Finding the strain along [100] under uniaxial stress that gives Si5Sn2C (Cmm2) a set mean nearest-neighbour distance

We calculate the mean nearest-neighbour distance of Si5Sn2C (Cmm2) with r2SCAN in VASP 6.6.1 at several values of the strain along [100] under uniaxial stress until it equals 2.209 Å within 0.001 Å. Runs are possible only at -3, -2, -1 and 0 %.

A first run at 0 % yields 2.215 Å.

The current value is too high. As stretching a crystal usually moves its atoms apart, −1 % is the setting to try next. It gives 2.209 Å.

This matches 2.209 Å within the tolerance. The search ends after two runs.